Target: lattice parameter a of Ni2CuSn (Heusler) equal to 6.075 Å (tolerance 0.020 Å). Varied: share of Ni replaced by Pd. Method: r2SCAN, VASP. No runs are provided outside the set 0, 25, 50, 87.5 and 100 %.

A first calculation at 0 % gives 5.922 Å. After the first run, at a boundary setting, the value fell short of the target. The search continues on the one remaining side with 25 %, which yields 6.029 Å.

Continuing in the same direction, the run at 50 % gives 6.119 Å. The search ends without a match. The target 6.075 Å lies between the results for the adjacent settings 25 % and 50 %, and both are outside the tolerance. 50 % comes closest (6.119 Å). A straight line between the two results gives about 38 %.

Each run is given below, in the sequence in which it was carried out.

```
share replaced (%)  a (Å)
0                   5.922
25                  6.029
50                  6.119
```